## Finding the biaxial strain in the (001) plane at which Fe2CoPd (Cmmm) reaches a set mean nearest-neighbour distance

The mean nearest-neighbour distance of Fe2CoPd (Cmmm) should reach 2.4284 Å within 0.0008 Å. The biaxial strain in the (001) plane is varied to find the point. Method: PBEsol, program: VASP. Calculations can be done for 0, +0.5, +1 and +1.5 % and for no other settings.

The first run is at +1 %. It gives 2.4389 Å. Current value: too high. Since stretching a crystal usually moves its atoms apart, the search moves toward +0.5 %. The run at +0.5 % gives 2.4339 Å. The last two points on a straight line give about -0.05 % for the target. The run goes to 0 %, the nearest option, and gives 2.4283 Å. This is close enough. The search is complete after three runs.

Each run from the steps above is listed here. The order is the order of the runs.

\begin{tabular}{lr}
\hline
strain (\%) & mean nearest-neighbour distance (Å) \\
\hline
1 & 2.4389 \\
0.5 & 2.4339 \\
0 & 2.4283 \\
\hline
\end{tabular}